**Finding the strain along [010] under uniaxial stress that gives MgZnCd2Se2S2 (Fmm2) a target volume per atom**

Target: a volume per atom of 24.70 Å³ for MgZnCd2Se2S2 (Fmm2), to within 0.01 Å³, by varying the strain along [010] under uniaxial stress. Calculations were done with PET-MAD-S 1.6 in UPET. Calculations can only be run at the following settings: -2.4, -1.6, -0.8 and 0 %.

A first calculation at 0 % yields 24.76 Å³. The current value is too high. As stretching a crystal usually gives it more volume, −1.6 % is the sensible next step, and it gives 24.63 Å³. The last two points, joined by a straight line, meet the target at about −0.74 %. We used −0.8 %, the nearest setting, which gives 24.70 Å³. That meets the tolerance, and the search finishes after three runs.